The search covers 10 films that contain strontium and looks for a surface energy of 0.24 J/m² within 0.03 J/m². Each candidate is calculated in turn with PET-OMAD-S in UPET. The mean nearest-neighbour distance of every candidate is known from earlier calculations and is listed below.

```
candidate	crystal structure	film	mean nearest-neighbour distance (Å)
SrTiO3(100)	I4/mcm	11.0 Å	1.984
SrCaF4(11-20)	R-3m	5.9 Å	2.322
SrMgSe2(110)	P4/mmm	11.8 Å	2.791
SrHfO3(100)	I4/mcm	11.6 Å	2.107
SrSi2(001)	P4_332	6.5 Å	2.632
Ba3SrBi2(100)	Immm	5.3 Å	3.425
BaSrCa8(110)	P4/m	12.4 Å	3.825
SrCu2Sb2(100)	P4/nmm	11.3 Å	2.708
SrS(001)	rock salt	12.1 Å	2.949
SrCaO4(100)	I422	7.3 Å	1.814
```

In earlier results on films that contain strontium, mean nearest-neighbour distances and surface energies mostly move in opposite directions, a larger mean nearest-neighbour distance going with a lower surface energy. The search relies on this. First, SrTiO3(100) is calculated. Its surface energy is 1.05 J/m². Next, with a larger mean nearest-neighbour distance: Ba3SrBi2(100) (3.425 Å), giving 0.23 J/m². The crystal therefore meets the target 0.24 J/m², which completes the search.